The aim is to find the thickness of a film with (11-20) faces at which Ga2BSbAs2 (P3m1) has an ionisation energy of 5.081 eV (tolerance 0.020 eV). Calculations were run with r2SCAN+D3(BJ)-ATM in the unnamed code. The available settings are limited to 3.9, 5.8, 7.8 and 9.7 Å.

The search begins at 5.8 Å, which yields 5.135 eV. As the result exceeds the target and one run cannot indicate the way to go, a further calculation is done at 3.9 Å, with a result of 5.333 eV. That moved away from the target. Going the other way, to 9.7 Å, yields 4.988 eV. The target lies between the results at 5.8 Å and 9.7 Å, so 7.8 Å, between the two, is tried next. It gives 5.069 eV. As this is close enough to the target of 5.081 eV, no further runs were needed.

Each run mentioned above appears in the table that follows, listed in the order in which it was carried out.

```json
[
  {"thickness (Å)": 5.8, "ionisation energy (eV)": 5.135},
  {"thickness (Å)": 3.9, "ionisation energy (eV)": 5.333},
  {"thickness (Å)": 9.7, "ionisation energy (eV)": 4.988},
  {"thickness (Å)": 7.8, "ionisation energy (eV)": 5.069}
]
```